We search among 13 crystals that contain scandium for one with a band gap of 1.8 eV within 0.2 eV, computing one candidate at a time with r2SCAN in VASP. Before these calculations, we relax the crystal structures with PBEsol.

The following table gives the known mean atomic mass of each candidate:

| candidate | structure | mean atomic mass (u) |
|---|---|---|
| Sc3Al2InN6 | P3m1 | 32.31 |
| ScZr2AuO6 | I-42m | 52.04 |
| Sr2ScReO6 | Fm-3m | 50.24 |
| Sc2AlGa2N5 | R3m | 32.64 |
| ScAl2InO6 | R32 | 30.97 |
| ScBiO3 | P3m1 | 60.39 |
| ScInN2 | R3m | 46.95 |
| ScNbInC | P-6m2 | 66.17 |
| ScVHg | I4mm | 98.83 |
| YScO3 | P-3m1 | 36.37 |
| LaScTaNbO8 | Cm | 48.81 |
| Lu2YScO6 | P4/mmm | 57.98 |
| ScFeBi2O6 | C2/m | 61.48 |

Among crystals that contain scandium, a higher mean atomic mass has mostly gone together with a smaller band gap in earlier results, and the search makes use of this.

The first candidate is Sr2ScReO6, and its band gap comes out as 0.0 eV. Too low. Next comes ScAl2InO6, with a lower mean atomic mass of 30.97 u. We obtain 4.2 eV. A straight line through the two latest results points to a mean atomic mass near 41.98 u. Of the candidates left, ScInN2 (46.95 u) fits best. It gives 1.7 eV. This crystal is the one the search looks for, and the search ends after three runs.